Search over strain along [11-20] under uniaxial stress for Sc3Se3N (P-62m). Goal: volume per atom 19.536 Å³ ± 0.020 Å³. Each run uses PBEsol in Quantum ESPRESSO 7.5. The available settings are limited to -1.5, 0, +1.5 and +3 %.

First run, at 0 %: 19.391 Å³.
The result so far is too low, and stretching a crystal usually gives it more volume. This points to +3 %, which gives 19.700 Å³.
The last two runs, joined by a straight line, put the target near +1.4 %. The run at +1.5 %, the closest setting available, gives 19.545 Å³.
This is within tolerance. The search ends.